Search among 11 crystals of space group P4/mmm for a formation energy of -0.51 eV/atom, tolerance 0.10 eV/atom. Each candidate run separately with r2SCAN in GPAW 26.7.0.

Earlier calculations give the mean nearest-neighbour distance of each candidate. They are listed below.

| candidate | mean nearest-neighbour distance (Å) |
|---|---|
| Al2Co | 2.43 |
| CaNiO2 | 2.03 |
| Na4SeS | 2.86 |
| Na2TiWO6 | 2.02 |
| SnPb | 3.10 |
| Al6CoPtRu4 | 2.56 |
| TiVC2 | 2.11 |
| ZnSnS2 | 2.72 |
| ZrMoC2 | 2.24 |
| CdCu | 2.73 |
| Ba2NbAlO6 | 2.14 |

Among crystals of space group P4/mmm, earlier results link a larger mean nearest-neighbour distance to a higher formation energy in most cases. The choice follows this.

1. Run 1 is TiVC2. Its formation energy comes out at -0.78 eV/atom.
2. This is below the target, so a crystal with a larger mean nearest-neighbour distance is next: ZrMoC2, with 2.24 Å. It gives -0.45 eV/atom.

So this crystal meets the target of -0.51 eV/atom. Search finished after two runs.